## Minimum direct gap across crystals that contain niobium: finding a match to the target

Here 8 crystals that contain niobium are screened for a minimum direct gap of 1.0 eV, with a tolerance of 0.1 eV, by calculating one candidate after the other with r2SCAN+rVV10 in VASP. The geometries used here come from an earlier relaxation with r2SCAN.

The mean atomic mass is already known for every candidate and is listed below.

| candidate | structure | mean atomic mass (u) |
|---|---|---|
| Nb2Pd3S8 | Pbam | 59 |
| K2TaNbO6 | C2 | 45 |
| ScNbO4 | P2/c | 34 |
| Nb2Pd3Se8 | Pbam | 87 |
| Ba3MgNb2O9 | P-3m1 | 51 |
| NbVO5 | Cm | 32 |
| Nb2Pd3Te8 | Pbam | 117 |
| Y2TaNbO8 | Immm | 48 |

Among crystals that contain niobium, earlier results indicate that a higher mean atomic mass usually goes with a smaller minimum direct gap. That trend is used to guide the search.

1. Starting with Ba3MgNb2O9, the calculation gives 3.4 eV.
2. As the result lies above the target, the search continues with Nb2Pd3Se8, where the mean atomic mass is higher at 87 u, and obtains 0.8 eV.
3. The value falls short, so the next choice is Nb2Pd3S8, whose mean atomic mass of 59 u is lower. Its result is 1.0 eV.

Since this meets the target value 1.0 eV, the search is finished.